Which of 9 crystals that contain hafnium has a Fermi velocity of 3.91 ×10⁵ m/s, within 0.20 ×10⁵ m/s? We calculated the Fermi velocity with revPBE in SIESTA, one candidate at a time.

The mean atomic mass of each candidate is already known and is listed below.

| candidate | mean atomic mass (u) |
|---|---|
| Hf2TiMo (Heusler) | 125.20 |
| HfN (wurtzite) | 96.25 |
| HfTiN2 (P4/mmm) | 63.59 |
| Hf2ZnPt (P4mm) | 154.36 |
| HfNiSi2 (P4/mmm) | 73.34 |
| HfRu (CsCl type) | 139.78 |
| ZrHfN2 (P4/mmm) | 74.43 |
| HfTaC2 (P4/mmm) | 95.87 |
| HfTaC2 (R-3m) | 95.87 |

For crystals that contain hafnium, earlier results indicate that the Fermi velocity is mostly lower where the mean atomic mass is higher. The search made use of this relation.

1. The first candidate, HfNiSi2, gives a Fermi velocity of 4.99 ×10⁵ m/s.
2. As the result exceeds the target, we turned to a crystal with a higher mean atomic mass, namely HfTaC2 (P4/mmm) (95.87 u), which yields 8.03 ×10⁵ m/s.
3. Contrary to the rule of thumb, the result for HfTaC2 (P4/mmm) moved away from the target, indicating that the mean atomic mass is not the only factor. To lower the result, we selected a crystal with a higher mean atomic mass: Hf2ZnPt, at 154.36 u. Its calculation yields 3.99 ×10⁵ m/s.

With the tolerance met, this crystal is identified as the one sought.